The task is to find which of 12 crystals that contain selenium has a minimum direct gap of 2.80 eV, give or take 0.09 eV. Each candidate is calculated in turn with HSEsol, using VASP. These calculations start from structures that had already been relaxed, using r2SCAN rather than the method applied here. The mean atomic mass of every candidate is already known and is listed in the table below.

```
candidate,mean atomic mass (u)
FeSe2 (Pnnm),71.3
BaSrSn2Se6 (Imm2),93.6
Ca3SeO2 (P-3m1),38.5
CuBiSe2 (R-3m),107.6
Pb5Te2SeS2 (I4mm),143.4
Mg3Zn3Se2S4 (P3m1),46.3
InCuSe2 (I-42d),84.1
Zn5SeS4 (I-4m2),53.4
GeSnTeSe (R3m),99.5
Ag2Se (Cmcm),98.2
CdSe (zinc blende),95.7
Zn4SeS3 (Pm),54.6
```

The choice of candidates is guided by what earlier results show for crystals that contain selenium: a higher mean atomic mass usually comes with a smaller minimum direct gap.

The first candidate is FeSe2, whose minimum direct gap comes out at 2.17 eV. The last result lies below the target, which calls for a lower mean atomic mass. The candidate Zn5SeS4, at 53.4 u, yields 2.94 eV. Joining the last two results with a straight line points to a mean atomic mass near 56.7 u. The closest remaining candidate is Zn4SeS3, at 54.6 u, which yields 2.88 eV. This is close enough to the target of 2.80 eV, so this crystal is the one the search was looking for, found after three runs.